The task is to find which of 11 crystals that contain selenium has an effective hole mass of 0.86 mₑ, within 0.03 mₑ. The effective hole mass is calculated for one candidate at a time, with LDA in the unnamed code.

Earlier calculations supply the band gap. The table gives it for every candidate.

| candidate | structure | band gap (eV) |
|---|---|---|
| ZnCd3Te2Se2 | Cmm2 | 0.4 |
| Li3PSe4 | I-42m | 1.8 |
| WSe2 | P6_3/mmc | 0.9 |
| GaInSeS | R3m | 0.7 |
| Mg6TeSe3S2 | P3m1 | 1.4 |
| Mg8Te2Se3S3 | P3m1 | 1.3 |
| Sc2SeO2 | I-4m2 | 0.7 |
| Mg4ZnCdSe6 | P3m1 | 1.4 |
| Mg3Zn5Te6Se2 | R3m | 0.7 |
| Zn2HgSeS2 | Cm | 0.7 |
| Li3PSe2S2 | Fmm2 | 2.2 |

The candidates are crystals that contain selenium. For such crystals that contain selenium, earlier results link a larger band gap with a larger effective hole mass in most cases. The choice relies on this link.

The opening candidate is Mg6TeSe3S2, with a result of 0.47 mₑ. This lies below the target. The search moves to a larger band gap. The candidate is Li3PSe4 (1.8 eV), and it gives 0.87 mₑ. That is the crystal looked for. No further candidates are needed.